We want the mean nearest-neighbour distance of TiTaMo6 (P4/mmm) at 2.7466 Å, within 0.0010 Å. Calculations with EAM in LAMMPS tell us which pressure achieves this. The answer has to come from a fixed set of settings, because runs are possible only at 0, 1.5, 3 and 6 GPa.

The first run, at 3 GPa, gives 2.7385 Å.

The last value is too low, and pressure usually brings the atoms closer together. So we step to 1.5 GPa, where the calculation returns 2.7440 Å.

The last step goes the right way but not far enough, so we move on to 0 GPa. It gives 2.7497 Å.

Settings 0 GPa and 1.5 GPa are neighbours, and their results bracket 2.7466 Å. Neither result is close enough. We report 1.5 GPa as the closest, at 2.7440 Å, and a linear interpolation puts the target near 0.8 GPa.